The aim is to find the biaxial strain in the (110) plane at which GeO2 (rutile) has a mean nearest-neighbour distance of 1.9278 Å to within 0.0010 Å. Each run is a PBE calculation in Quantum ESPRESSO. The accessible settings are limited to 0, +0.75, +1.5 and +2.25 %.

The first run, at 0 %, gives 1.9001 Å.

The value so far is too low. Since stretching a crystal usually moves its atoms apart, the next run uses +1.5 %, which gives 1.9183 Å.

A straight line through the last two runs reaches the target at about +2.28 %. The nearest available setting is +2.25 %, which gives 1.9274 Å.

This is within the tolerance, so the search ends after three runs.